One candidate at a time, SevenNet-l3i5 calculations in SevenNet 0.13.0 give the maximum zone-centre phonon frequency without LO shift of 12 crystals that contain lithium, until one reaches 420 cm⁻¹ within 20 cm⁻¹. Each candidate's bulk modulus, as obtained in earlier calculations, is given in the table.

```
candidate      structure  bulk modulus (GPa)
LiLaTi2O6         P4/mmm              178.11
Li2Al3AuO6          C2/m              141.84
Li2Al3AgO6          C2/m              133.93
NaLiSe      half-Heusler               26.50
LiBiO2          P6_3/mmc               82.57
LiDy4Cd2Fe          R-3m               43.19
Li5Bi                R32               22.91
NaLi2F3             Immm               54.28
Li11Co2            I-43m               23.45
Li2NbBiO6             R3               67.44
Li2TaNbS6            R-3               55.90
Li2NbPO6              R3               84.02
```

In crystals that contain lithium, earlier results link a higher bulk modulus mostly to a higher maximum zone-centre phonon frequency without LO shift. This trend guides which candidate comes next.

The maximum zone-centre phonon frequency without LO shift of LiBiO2, the first candidate, comes out as 814 cm⁻¹.

Since the value exceeds the target, Li5Bi follows, with a lower bulk modulus (22.91 GPa) and a result of 342 cm⁻¹.

A straight line through the last two points meets the target at a bulk modulus of about 32.77 GPa, so NaLiSe (26.50 GPa) is next. It gives 233 cm⁻¹.

Against the rule of thumb, NaLiSe moved the result away from the target. The bulk modulus is not all that counts, and the search goes on. To raise the result, Li2NbBiO6 is chosen for its higher bulk modulus of 67.44 GPa. It gives 687 cm⁻¹.

Linear estimation from the last two results suggests a bulk modulus near 43.36 GPa. Among the remaining crystals, LiDy4Cd2Fe with 43.19 GPa is closest and gives 265 cm⁻¹.

By a straight line through the two latest results, the target lies near a bulk modulus of 52.10 GPa. NaLi2F3, at 54.28 GPa, is nearest and gives 420 cm⁻¹.

This crystal satisfies the target within tolerance and is the one sought.